I looked for the biaxial strain in the (010) plane at which Zn7HgTe8 (Pm) has a minimum direct gap of 2.434 eV, allowing 0.030 eV either way, and used PBE0@PBE in GPAW for every run. Before these calculations, the crystal structures were relaxed with r2SCAN. The available settings are -1.5, 0, +1.5 and +3 %. No runs are possible between or beyond these values.

My first run was at 0 %. It gave 2.358 eV. The result lies below the target, but one run says nothing about the direction, so I added a run at +3 %. That gave 1.940 eV. Wrong direction. On the other side, at −1.5 %, I got 2.443 eV. Since this lies within the tolerance, no further runs were needed. The search took three runs in total. Interpolating between the runs, I estimate that exactly 2.434 eV would be reached at about −1.34 %.